Target: a minimum direct gap of 3.702 eV for MgTiO3 (R-3), within 0.005 eV. Variable: pressure. Method: PBEsol in CP2K. Runs are available only at 0, 3, 6 and 9 GPa.

Starting at 9 GPa, the calculation gives 3.728 eV. Run one sat at the edge of the available settings and came out too high. With one side left to search, 3 GPa is next. Result: 3.671 eV. The last two runs, joined by a straight line, put the target near 6.3 GPa. The run at 6 GPa, the closest setting available, gives 3.699 eV. The result lies within tolerance. Total: three runs.